The aim here is a shortest interatomic distance of 2.765 Å for GaSb (zinc blende), accurate to 0.003 Å, and the setting to vary is the isotropic strain. All runs use PBE in the unnamed code. It is worth stating the constraint explicitly: the only settings available for runs are -3, -2.5, -2, -1.5, -1, -0.5, 0, +0.5, +1, +2, +2.5 and +3 %.

A first run at 0 % yields 2.690 Å. The value so far is too low. Since stretching the lattice lengthens the bonds, the next setting should lie on the side this indicates, and so we take +1 %, which gives 2.717 Å.

The straight line through the two most recent results crosses the target close to +2.78 %. So we run at +3 %, the nearest setting, and get 2.771 Å. The target lies between the results at +1 % and +3 %, so we try +2.5 %, which lies between them. It gives 2.758 Å. No available setting meets the tolerance. The target of 2.765 Å lies between the results for the neighbouring settings +2.5 % and +3 %, yet both miss it by too much. The nearest is +3 %, with 2.771 Å, and linear interpolation places the target at roughly +2.77 %.